## Locating the biaxial strain in the (0001) plane at which Co2NiSiGe (P-6m2) reaches a set density of states near the Fermi level

Using CP2K 2026.2 with LDA, we vary the biaxial strain in the (0001) plane for Co2NiSiGe (P-6m2) until its density of states near the Fermi level comes to 0.744 states/eV per atom, within 0.020 states/eV per atom. Structures used here come from earlier relaxations with PBE. Only the settings -3, -1.5, 0, +1.5 and +3 % can be computed, and the search is restricted to them.

We start at 0 % and obtain 0.901 states/eV per atom. This is too high, and one run does not show which way to go. A second run at +1.5 % gives 0.990 states/eV per atom. Drawing a straight line through the last two points gives about -2.6 %. The nearest setting we can use, -3 %, yields 0.758 states/eV per atom. With this, the target is met and the search is complete.